The aim of this experiment is to find the biaxial strain in its plane at which BiSbTe3 (single layer) has a mean nearest-neighbour distance of 3.0717 Å, with a tolerance of 0.0009 Å. The runs use PET-MAD-S 1.6 in UPET. Within this protocol, a run can be made at each of 0, +0.5, +1 and +2 %, and at no setting outside this list.

At 0 %, the starting point, the calculation gives 3.0631 Å.

The value so far is too low. Since stretching a crystal usually moves its atoms apart, the next run moves to +0.5 %, which gives 3.0677 Å.

The last two runs, joined by a straight line, point to roughly +0.93 %. The closest setting that can be used is +1 %, and it yields 3.0723 Å.

That is within the tolerance, and no further run is needed.